The goal is a crystal with a defect formation energy of 2.24 eV, within 0.09 eV. The candidates are 12 point defects in crystals that contain silver. We compute them one after another with PBEsol in VASP 6.6.1. Earlier calculations give the maximum shift of a host atom of each candidate, as listed below.

```
candidate,crystal structure,defect,max. shift of a host atom (Å)
AgPS3,C2/m,"S-on-Ag antisite, cell of 30 atoms",0.56
CaAg,Cmcm,"Ag-on-Ca antisite, cell of 24 atoms",0.18
Li3Ag3BrCl5,P3m1,"Ag interstitial, cell of 37 atoms",0.66
Cu3Ag,Cu3Au type,"H interstitial, cell of 33 atoms",0.04
BaAgAs,P6_3/mmc,"Ag vacancy, cell of 23 atoms",0.09
InAgAu,half-Heusler,"Au-on-Ag antisite, cell of 24 atoms",0.01
Al2CuAgSe4,I-4,"Cu vacancy, cell of 31 atoms",0.14
AlGaAg2Te4,I-4,"Al interstitial, cell of 33 atoms",2.30
Ag6AuPd,P4/mmm,"Ag-on-Au antisite, cell of 32 atoms",0.01
Ag,fcc,"Ag vacancy, cell of 26 atoms",0.03
AgReO4,I4_1/a,"Cu interstitial, cell of 25 atoms",0.50
LaAgF4,R-3m,"La vacancy, cell of 23 atoms",1.03
```

Previous results on point defects in crystals that contain silver indicate that the defect formation energy is mostly higher where the maximum shift of a host atom is larger. The search relies on this trend.

Our first candidate, the H interstitial in Cu3Ag, yields 0.05 eV. This falls short of the target. The next candidate has a larger maximum shift of a host atom. We choose the Cu interstitial in AgReO4, with 0.50 Å, which yields 1.76 eV. A straight line through the last two results puts the target at a maximum shift of a host atom of about 0.63 Å. Among the remaining candidates, the Ag interstitial in Li3Ag3BrCl5 comes nearest, at 0.66 Å. It gives 1.90 eV. We draw a straight line through the last two results. It places the target near a maximum shift of a host atom of 1.05 Å. The nearest remaining candidate, the La vacancy in LaAgF4 at 1.03 Å, gives 12.37 eV. A total of four runs did not yield the wanted crystal. The search rule, together with these results, points to a maximum shift of a host atom between 0.66 Å and 1.03 Å. None of the untried candidates has a maximum shift of a host atom within these bounds. The result closest to the target was that of the Ag interstitial in Li3Ag3BrCl5, at 1.90 eV.